## Finding the pressure that gives Sr2ZrHfO6 (Amm2) the wanted lattice parameter b

Which pressure gives Sr2ZrHfO6 (Amm2) a lattice parameter b of 5.75 Å, within 0.01 Å? Calculations with PBE in VASP settle this. Only 0, 4, 8 and 12 GPa are available as settings for the runs.

Our first run uses 8 GPa and returns 5.79 Å. So far the result is too high. We know that pressure usually shortens the lattice parameters, so the next run uses 12 GPa and gives 5.75 Å. That is within the tolerance, so no further runs are needed.